Here the search runs over 9 crystals of space group Cmmm: the aim is a formation energy of -0.637 eV/atom, within 0.100 eV/atom, and each candidate is calculated on its own with PBEsol in ABINIT. The volume per atom of every candidate is known from earlier calculations and is listed here.

| candidate | volume per atom (Å³) |
|---|---|
| ZrSiO4 | 10.3 |
| ZnAl | 15.9 |
| Ta3Nb | 17.7 |
| HfSiO4 | 10.1 |
| HfSnO4 | 12.3 |
| AlGa | 17.1 |
| Zr4C3O | 12.5 |
| TiSiO4 | 9.1 |
| SnSiO4 | 9.9 |

Previous results for crystals of space group Cmmm suggest a useful rule: where the volume per atom is larger, the formation energy is mostly higher too. The search makes use of this.

The first candidate is TiSiO4, with a formation energy of -2.916 eV/atom. To bring the value up, the next choice has a larger volume per atom: ZnAl, at 15.9 Å³, giving 0.089 eV/atom. The last result is too high. Going to a smaller volume per atom means Zr4C3O, with 12.5 Å³, and its result is -1.462 eV/atom. The search ends here without a match. Judging by the results so far and the rule that steered the search, the crystal we are after should have a volume per atom between 12.5 Å³ and 15.9 Å³, yet none of the candidates still untried falls in that window. The nearest result came from ZnAl, at 0.089 eV/atom.